Search over biaxial strain in the (001) plane for AlGaInN3 (Cm). Goal: mean nearest-neighbour distance 1.952 Å ± 0.001 Å. Each run uses PBEsol in VASP 6.6.1. Runs are available only at -1.5, 0, +1.5 and +3 %.

At 0 % the result is 1.943 Å. The result so far is too low, and stretching a crystal usually moves its atoms apart. This points to +3 %, which gives 1.962 Å. From a straight line through the two latest results, the target is expected near +1.4 %. At +1.5 %, the nearest setting available, the result is 1.952 Å. The target is 1.952 Å, and this result is within tolerance. The search ends after three runs.

Runs, in order of execution:

| strain (%) | mean nearest-neighbour distance (Å) |
|---|---|
| 0 | 1.943 |
| 3 | 1.962 |
| 1.5 | 1.952 |